Among 14 crystals of four elements, we seek a crystal whose effective electron mass equals 0.727 mₑ to within 0.050 mₑ. Candidates are calculated one after the other with LDA, using VASP. All calculations use structures relaxed beforehand with PBE. Values of the band gap are available for every candidate from prior calculations. They are given in the table.

```
candidate    structure  band gap (eV)
Y2ScInN4         I-4m2          0.729
La3Sc2InN6        P3m1          0.482
ZrSiN2O             Cc          3.241
ZrHfSn2O8         Pmmm          1.659
Ca2TiPbO6       P4/mmm          0.449
Zn2Cd3HgS6        P3m1          0.497
Li2MgSi2O6         R-3          3.385
CsTlSnF6          P3m1          4.755
SrAg4PbO4           C2          1.741
HfAl2PbO6          R32          2.259
HfSiN2O             Cm          2.921
Al2Ga2InAs5         Cm          0.360
Li2TaSbO6          R-3          2.808
ZrHfTi2O8           P2          2.665
```

In earlier results for crystals of four elements, the band gap and the effective electron mass mostly rise together, a larger band gap corresponding to a larger effective electron mass. This trend directs the search. The search begins with HfAl2PbO6. Its effective electron mass is 0.858 mₑ. The value lies above the target. Choosing a smaller band gap, the next candidate is ZrHfSn2O8 at 1.659 eV, giving 0.302 mₑ. A straight line through the last two results places the target at a band gap of about 2.118 eV. Of the remaining candidates, SrAg4PbO4 comes nearest (1.741 eV), and it gives 0.741 mₑ. The crystal thus meets the target of 0.727 mₑ, and no further candidate is examined.